Problem: at which biaxial strain in the (001) plane does the volume per atom of SiO2 (rutile) reach 8.23 Å³, within 0.01 Å³? We answer this with PET-OMat-S calculations in UPET 0.3.1. Calculations are available only at the following settings: 0, +0.75, +1.5 and +2.25 %.

Starting at +2.25 %, the calculation yields 8.33 Å³.

Physics tells us that stretching a crystal usually gives it more volume. With the current value too high, the search moves to +0.75 %, which gives 8.14 Å³.

A straight line through the last two runs reaches the target at about +1.46 %. The nearest available setting is +1.5 %, which gives 8.23 Å³.

Here the result meets the target within the tolerance, and the search is complete after three runs.